The target is a minimum direct gap of 4.57 eV for CaSe (rock salt), within 0.01 eV. The setting to vary is the shear strain between [001] and [110]. Each run uses G0W0@PBE in VASP 6.6.1. The crystal structures were relaxed beforehand with a different method, PBEsol. The choice of setting is limited to 0, +1.12, +2.25 and +3.38 %.

First run: 0 %. Result: 4.64 eV.

Run one used an end setting and came out too high. That leaves settings on one side only. Next is +2.25 %, which gives 4.57 eV.

The result is close enough to 4.57 eV. The search ends after two runs.